## Which of the crystals that contain aluminium has the target elastic constant C12?

The aim is to find, among 12 crystals that contain aluminium, one whose elastic constant C12 is 27.13 GPa to within 4.00 GPa. Each candidate is calculated in turn with optB88-vdW, using CP2K.

Below is the volume per atom of each candidate, as found in earlier calculations.

| candidate | structure | volume per atom (Å³) |
|---|---|---|
| AlSb | zinc blende | 30.33 |
| Al2SbAs | R3m | 26.83 |
| AlP | zinc blende | 20.83 |
| AlGaBi2 | I-42d | 33.69 |
| AlGa2As2P | I-4m2 | 22.87 |
| AlGaInAs3 | P3m1 | 25.81 |
| AlN | zinc blende | 10.59 |
| Al4As3P | P-43m | 22.81 |
| YScAlN3 | P3m1 | 11.54 |
| AlGaSbAs | P3m1 | 26.90 |
| Al2PN | P3m1 | 15.26 |
| Al3As2P | I-4m2 | 22.60 |

Among crystals that contain aluminium, a larger volume per atom has mostly gone with a lower elastic constant C12 in earlier results. We use that to guide the choice.

1. We start with Al4As3P, which gives an elastic constant C12 of 50.66 GPa.
2. The value lies above the target, and AlGaSbAs, whose volume per atom of 26.90 Å³ is larger, is tried next. The result is 34.09 GPa.
3. Drawing a straight line through the last two points, the target should sit at a volume per atom near 28.62 Å³. The closest remaining candidate is AlSb at 30.33 Å³, which gives 34.13 GPa.
4. With AlSb, the result went the wrong way despite the rule of thumb. The volume per atom is not the whole story, but we continue. Being too high, this points towards a larger volume per atom. The candidate AlGaBi2, with a volume per atom of 33.69 Å³, gives 26.69 GPa.

With that, the crystal we were after is found, after four runs.